# TaCo3 (Cu3Au type): reaching a target density of states near the Fermi level by varying the thickness of a film with (111) faces

This search concerns TaCo3 (Cu3Au type). We want its density of states near the Fermi level to come to 1.777 states/eV per atom, within 0.020 states/eV per atom, by choosing the thickness of a film with (111) faces. Each setting is calculated with PBEsol in VASP. The runs are limited to 4.1, 6.2, 8.3 and 10.4 Å.

At 10.4 Å, the first run gives 1.397 states/eV per atom. The first run sits at one end of the available settings. Its value is too low. Settings on one side remain to be tried. Next comes 8.3 Å, with a result of 1.588 states/eV per atom. The result moved toward the target and stopped short. The next setting is 6.2 Å, further on. It yields 1.766 states/eV per atom. This value is close enough to the target. No further runs are needed.